This section identifies which of 11 crystals that contain oxygen reaches an elastic constant C11 of 222 GPa to within 10 GPa. Each candidate is calculated in turn with r2SCAN+D3(BJ)-ATM in the unnamed code.

Values of formation energy for all candidates, known from earlier calculations, are collected in the table below.

```
candidate   structure  formation energy (eV/atom)
Ba2NbAlO6      P4/mmm                       -3.21
ScInO3            R3c                       -2.85
TiSiO4        P-42_1m                       -3.06
Zn2SnO4        spinel                       -1.64
La2YAl3O9       P-3m1                       -3.63
LiAuO          I4/mmm                       -1.09
SnSiO4          F-43m                       -2.14
LaLuSc2O6          R3                       -3.84
LaTaSiGeO8      I-4m2                       -2.82
Mg2SnO4        spinel                       -2.52
Al2O3            R-3c                       -3.34
```

Earlier results for crystals that contain oxygen show that those with a higher formation energy mostly have a lower elastic constant C11. This guides the choice of candidates.

We start with TiSiO4, which gives 363 GPa. Since the result exceeds the target, the next candidate has a higher formation energy. This is Zn2SnO4 (-1.64 eV/atom), which gives 215 GPa. It is the crystal that was looked for, and the search ends here.